The task: find, among 13 films that contain sulfur, one with a work function of 4.72 eV, to within 0.08 eV. Each candidate is calculated separately with PBEsol in Quantum ESPRESSO 7.5. We already know the mean nearest-neighbour distance of every candidate from earlier calculations. Here they are.

| candidate | crystal structure | film | mean nearest-neighbour distance (Å) |
|---|---|---|---|
| PdSeS(010) | P2_1/c | 11.4 Å | 2.266 |
| CoSbS(100) | Pmn2_1 | 7.2 Å | 2.214 |
| YS(001) | rock salt | 10.9 Å | 2.694 |
| PdS(11-20) | NiAs type | 9.0 Å | 2.416 |
| Ti3S2O4(110) | – | 8 Å, S at the surface | 1.951 |
| MnS2(001) | Fd-3m | 7.0 Å | 2.229 |
| YPbPS(110) | P4/mmm | 11.5 Å | 2.786 |
| V3S4(0001) | P6_3/m | 8.0 Å | 2.256 |
| Ti2SO(010) | Imm2 | 12.2 Å | 2.099 |
| NiCuSe2S2(110) | P2/m | 8.7 Å | 2.266 |
| Cu3SO2(101) | – | 8 Å, S at the surface | 1.941 |
| V5S2O8(100) | – | 11 Å, S at the surface | 1.897 |
| MnTeS(100) | Pca2_1 | 5.9 Å | 2.356 |

We use a trend from earlier results. In films that contain sulfur, the work function is mostly smaller when the mean nearest-neighbour distance is larger. For CoSbS(100), the first candidate, the work function is 4.85 eV. Above the target. Next candidate: PdSeS(010), with a larger mean nearest-neighbour distance of 2.266 Å. Result: 4.77 eV. So the search ends with this crystal, close enough to 4.72 eV.